A crystal with a band gap of 1.385 eV, within 0.060 eV, was searched for among 13 crystals of space group R3m. To this end, the band gap was computed with CP2K 2026.2, using PBE+D3(BJ), for one candidate at a time. The atomic positions and cell parameters had been optimized with PBE before these calculations were performed. The table below summarizes the mean atomic mass of the candidates, which was known prior to the search.

| candidate | mean atomic mass (u) |
|---|---|
| GaInSbAs | 95.31 |
| Ga2Sb3AsP4 | 70.35 |
| GaAlP2 | 39.66 |
| Ga2In3AsP4 | 68.27 |
| Al3Ga2As2P3 | 46.32 |
| LiAlS2 | 24.51 |
| Al6GaAs7 | 54.00 |
| In4CdAs4Te | 99.90 |
| InAu2SnSb2 | 145.16 |
| Cd4SeS3 | 78.10 |
| AlGa3In3Sb7 | 102.35 |
| Ga2SbAs | 84.03 |
| Al2Ga3P5 | 41.80 |

Earlier results for crystals of space group R3m show that those with a higher mean atomic mass mostly have a smaller band gap. This trend was used to guide the choice of candidates. The search was started with Ga2SbAs, giving 0.000 eV. A crystal with a lower mean atomic mass was required, since the result was too low. For LiAlS2, with 24.51 u, the calculation yielded 1.405 eV. With this value, the crystal sought was found, and no further candidates were examined.